**Finding the biaxial strain in the (0001) plane at which AlGaO3 (R32) reaches a target minimum direct gap**

We want the biaxial strain in the (0001) plane at which AlGaO3 (R32) has a minimum direct gap of 4.722 eV. A tolerance of 0.020 eV is allowed. The runs use r2SCAN in GPAW. The atomic positions and cells were first relaxed with PBEsol. The available settings are 0, +0.5, +1 and +1.5 %. No other values can be run.

The first run is at 0 %. It gives 4.972 eV.

The first run used the setting at one end of the range, and its value came out too high. Only settings on one side remain, so +1 % is next. It gives 4.716 eV.

At +1 % we get 4.716 eV. This is within the tolerance, so the search ends here after two runs.